Among 10 films that contain magnesium, a crystal with an ionisation energy of 5.62 eV, within 0.10 eV, was sought by calculating the ionisation energy of one candidate after another with LDA in CP2K 2026.2. The table below lists the candidates together with their mean nearest-neighbour distance, taken from earlier calculations.

| candidate | crystal structure | film | mean nearest-neighbour distance (Å) |
|---|---|---|---|
| MgSnO3(0001) | R-3 | 4.7 Å | 1.94 |
| MgZnO2(110) | P4/mmm | 4.3 Å | 2.10 |
| Mg3Zn2O5(010) | Immm | 6.4 Å | 2.09 |
| MgZnGe3O8(100) | – | 10 Å, Zn at the surface | 1.87 |
| MgTe(10-10) | NiAs type | 14.5 Å | 2.93 |
| CaMgZnO3(001) | – | 9 Å, Ca at the surface | 2.10 |
| Mg2ZnO3(001) | – | 9 Å, Mg at the surface | 2.03 |
| MgF2(001) | rutile | 6.2 Å | 1.90 |
| MgZn2CdO4(010) | Amm2 | 7.9 Å | 1.90 |
| MgO(110) | zinc blende | 8.0 Å | 1.92 |

Earlier results for films that contain magnesium show that those with a larger mean nearest-neighbour distance mostly have a lower ionisation energy, and this trend guided the choice.

The initial candidate, Mg2ZnO3(001), has a calculated ionisation energy of 4.30 eV. Since the value falls short of the target, the next candidate is MgZnGe3O8(100), whose mean nearest-neighbour distance is smaller at 1.87 Å. Its result is 7.24 eV. A linear estimate from the two latest results places the target near a mean nearest-neighbour distance of 1.96 Å. The nearest remaining crystal is MgSnO3(0001) (1.94 Å), which yields 5.65 eV. Its result meets the target of 5.62 eV within the tolerance, which identifies it as the crystal sought.